## Selecting from crystals that contain zinc by minimum direct gap

We seek, among 12 crystals that contain zinc, a crystal whose minimum direct gap is 4.555 eV to within 0.100 eV. Each candidate is calculated in turn using mBJ in VASP. The geometries used here come from an earlier relaxation with PBEsol. The mean atomic mass is already known for each candidate:

| candidate | structure | mean atomic mass (u) |
|---|---|---|
| Zr4Zn3SnO12 | Im-3 | 43.59 |
| ZnBe2Cd3S6 | P1 | 51.08 |
| Zn4CdSe5 | I-4m2 | 76.88 |
| ZnPbSeS | R3m | 95.90 |
| MgZnAl4O8 | F-43m | 23.26 |
| ZnCu2SiSe4 | I-4 | 67.06 |
| HfZn4SiO8 | I-4 | 42.58 |
| Zn2TeSe | P-4m2 | 84.33 |
| CdZnS2 | R3m | 60.48 |
| Zn2SeS | Cm | 60.45 |
| MgZnTl2H6 | Fm-3m | 50.45 |
| Mg2Zn3SeS4 | R3m | 45.20 |

The choice is guided by a trend seen in earlier results for crystals that contain zinc: a higher mean atomic mass mostly comes with a smaller minimum direct gap.

Start with Zn2TeSe. The result is 2.267 eV. This is too low, so a crystal with a lower mean atomic mass is tried next: MgZnTl2H6, whose mean atomic mass is 50.45 u. It gives 2.367 eV. The result is below target, so a lower mean atomic mass is called for. MgZnAl4O8 has 23.26 u and comes out at 6.214 eV. Linear estimate from the last two points: a mean atomic mass of about 34.99 u. The closest remaining candidate is HfZn4SiO8, at 42.58 u, which gives 4.552 eV. The condition is satisfied, and the search is complete after four runs.